Matching a required estimated Vickers hardness within crystals of three elements

The task is to find, among 13 crystals of three elements, one whose estimated Vickers hardness is 5.1 GPa within 0.6 GPa. The estimated Vickers hardness comes from PET-MAD-S 1.6+D3(BJ) calculations in UPET, run for one candidate at a time. The table lists the mean nearest-neighbour distance for each candidate, as obtained in earlier calculations.

| candidate | mean nearest-neighbour distance (Å) |
|---|---|
| GaInAs2 (P-4m2) | 2.51 |
| Al4AsP3 (Pm) | 2.37 |
| Ga3InSb4 (P-43m) | 2.67 |
| Al4GaAs5 (Cm) | 2.44 |
| Al2SbAs (R3m) | 2.51 |
| In3As2P (I-4m2) | 2.59 |
| Al2PN (P3m1) | 2.01 |
| In5As3P2 (R3m) | 2.58 |
| SiGe5N8 (F-43m) | 1.87 |
| GaAlN2 (P3m1) | 1.90 |
| GaBP2 (R3m) | 2.07 |
| GaIn5Sb6 (P-4m2) | 2.78 |
| AlGa4Sb5 (R3m) | 2.64 |

For crystals of three elements, earlier results link a larger mean nearest-neighbour distance to a lower estimated Vickers hardness in most cases. This is used to pick the next candidate.

Starting with In3As2P, the calculated estimated Vickers hardness is 3.9 GPa. Too low. The next candidate is Al2SbAs, whose mean nearest-neighbour distance is smaller at 2.51 Å, and it gives 4.8 GPa. The value is acceptably close to 5.1 GPa, which makes this crystal the answer.